### The strain along [100] under uniaxial stress needed for a chosen mean nearest-neighbour distance in Al2GaIn3Sb6 (Cm)

The question is at which strain along [100] under uniaxial stress the mean nearest-neighbour distance of Al2GaIn3Sb6 (Cm) reaches 2.692 Å, within 0.002 Å. We answer it with PBEsol calculations in VASP. The settings we can actually compute are -2.4, -1.2, 0, +1.2 and +2.4 %, and no others.

Run one, at 0 %: 2.700 Å. We are too high at the moment. We know that stretching a crystal usually moves its atoms apart. That points to -2.4 %, which gives 2.685 Å. A linear estimate through the last two runs points to about -1.3 %. We run the nearest setting, -1.2 %, and obtain 2.692 Å. That is within the tolerance, so the search stops here.